At which thickness of a film with (10-10) faces does the mean nearest-neighbour distance of Nb2N (P-31m) reach 2.0444 Å, within 0.0040 Å? We answer this with PBEsol calculations in the unnamed code. The choice of setting is limited to 4.6, 9.1, 13.7 and 18.2 Å.

First run: 18.2 Å, giving 2.1191 Å. The search started at an end of the range. That result is too high. The remaining settings all lie on one side. We run 13.7 Å next and obtain 2.1110 Å. The step helped but was not enough. A run further on, at 4.6 Å, gives 2.0457 Å. This lies within the tolerance. The search stops here, after three runs.